The question for WN (WC type) is which pressure puts its maximum zone-centre phonon frequency without LO shift at 465.89 cm⁻¹, allowing 3.00 cm⁻¹ either way. We find out with PBE calculations in the unnamed code. Only the settings 0, 4, 8 and 16 GPa were available for the calculations.

The first run, at 0 GPa, gives 454.72 cm⁻¹. With the first run at an extreme setting and its value too low, every remaining setting lies on one side of it. Of these, we take 4 GPa next, and it gives 465.99 cm⁻¹. That is close enough to the target of 465.89 cm⁻¹, and the search stops after two runs. If we interpolate between the runs, a value of exactly 465.89 cm⁻¹ would lie near 3.96 GPa.